Task: find the pressure at which MoP (WC type) has a lattice parameter c of 3.1620 Å ± 0.0020 Å, using r2SCAN in the unnamed plane-wave code. Only 0, 4, 8 and 16 GPa are available as settings for the runs.

At 4 GPa, the first result is 3.1681 Å.

The current result is too high. Because pressure usually shortens the lattice parameters, the step goes to 8 GPa. It gives 3.1580 Å. Result: no suitable setting. The target 3.1620 Å falls between the results of the adjacent settings 4 GPa and 8 GPa, both outside the tolerance. Best is 8 GPa, with 3.1580 Å, and a linear estimate gives about 6.4 GPa.